# A crystal with a given Young's modulus among crystals that contain scandium

Goal: a Young's modulus of 402 GPa ± 10 GPa among 15 crystals that contain scandium. Candidates are calculated one by one (PET-MAD-S 1.6, UPET 0.3.1).

Known formation energies of the candidates, from earlier calculations:

| candidate | structure | formation energy (eV/atom) |
|---|---|---|
| Sc2Al3InN6 | C2/m | -1.257 |
| YScAlN3 | P3m1 | -1.742 |
| Y2Sc5GaN8 | P4/mmm | -1.831 |
| Sc2InN3 | Immm | -1.451 |
| Sc2CS | R3m | -1.073 |
| Sc4CuAu3 | Im-3m | -0.707 |
| KScTe2 | R-3m | -1.522 |
| Sc3InN4 | Pmmm | -1.644 |
| Y3ScP4 | Pm-3m | -1.808 |
| Sc3Al2N5 | Immm | -1.860 |
| ScTaP2 | P6_3/mmc | -1.199 |
| Sc3AlGa2N6 | C2/m | -1.382 |
| Na3Sc3Ag6As4P2 | P321 | -0.638 |
| ScIn5N6 | P31m | -0.410 |
| ScHfB2 | Pmc2_1 | -0.716 |

For crystals that contain scandium, earlier results link a higher formation energy mostly to a lower Young's modulus. The next candidate is picked accordingly.

Start with Sc3AlGa2N6: 328 GPa.

Below the target, so a lower formation energy is needed: Sc3InN4, at -1.644 eV/atom, gives 335 GPa.

Too low. Next is Sc3Al2N5, whose formation energy is lower (-1.860 eV/atom). Result: 403 GPa.

Sc3Al2N5 meets the target with 403 GPa, after three runs.